# Search among crystals of four elements for a specified value of the minimum direct gap

A minimum direct gap of 2.447 eV, within 0.100 eV, is sought among 12 crystals of four elements. For this purpose, the candidates are calculated individually with VASP 6.6.1 at the HSE06 level. All calculations were performed on structures previously relaxed with r2SCAN.

The candidates are listed below together with their mean atomic masses, which are known in advance.

| candidate | mean atomic mass (u) |
|---|---|
| K2NaRhF6 (Fm-3m) | 31.81 |
| GeAs2Te2S2 (Cm) | 77.40 |
| AlGaIn2N4 (I-4) | 47.80 |
| MgCd5Te4Se2 (P3m1) | 104.56 |
| Sc6AlGaN8 (C2) | 29.91 |
| Mg2ZnCdO4 (R-3m) | 36.30 |
| TaCu3Se2S2 (Cmm2) | 74.21 |
| LiBiTeO6 (Imma) | 48.83 |
| BaTiAl2O6 (P4/mmm) | 33.52 |
| AlInSbAs (R3m) | 84.62 |
| ZnCd2Hg3Te6 (P3m1) | 138.13 |
| Al4SeC2S (I-4) | 30.37 |

In earlier results for crystals of four elements, the mean atomic mass and the minimum direct gap mostly change in opposite directions. This relation, limited to crystals of four elements, served as a guide in the search.

1. A first calculation is performed for ZnCd2Hg3Te6 and yields a minimum direct gap of 0.431 eV.
2. As the value falls short of the target, a candidate with a lower mean atomic mass is chosen, namely AlInSbAs (84.62 u), which yields 0.737 eV.
3. With the result below the target, Mg2ZnCdO4 is selected next for its lower mean atomic mass of 36.30 u. This yields 3.415 eV.
4. The straight line through the latest two results reaches the target near a mean atomic mass of 53.77 u. LiBiTeO6, whose mean atomic mass of 48.83 u is the closest of the remaining candidates, is calculated next and gives 1.631 eV.
5. From a linear estimate, a mean atomic mass of about 43.10 u is expected to give the target. The calculation is therefore performed for AlGaIn2N4 (47.80 u), the closest remaining candidate, giving 2.079 eV.

A mean atomic mass between 36.30 u and 47.80 u is indicated by the search rule together with the results obtained so far. Since no untried candidate has a mean atomic mass within these bounds, no further calculations were carried out. The closest result, 2.079 eV, was obtained for AlGaIn2N4.